Target: a mean nearest-neighbour distance of 1.9574 Å for Zr2HfTiO8 (C222), within 0.0030 Å. Variable: biaxial strain in the (010) plane. Method: LDA in SIESTA 5.4.2. The set of possible settings is fixed. It consists of -3, -1.5, 0, +1.5 and +3 %.

A first calculation at 0 % yields 1.9905 Å. Because stretching a crystal usually moves its atoms apart and the current value is too high, the next setting to try is -1.5 %. This yields 1.9754 Å. A straight line through the last two runs reaches the target at about -3.3 %. The nearest available setting is -3 %. It gives 1.9579 Å. This lies within the tolerance. The search ends.

For reference, all runs are shown below in order of execution.

| strain (%) | mean nearest-neighbour distance (Å) |
|---|---|
| 0 | 1.9905 |
| -1.5 | 1.9754 |
| -3 | 1.9579 |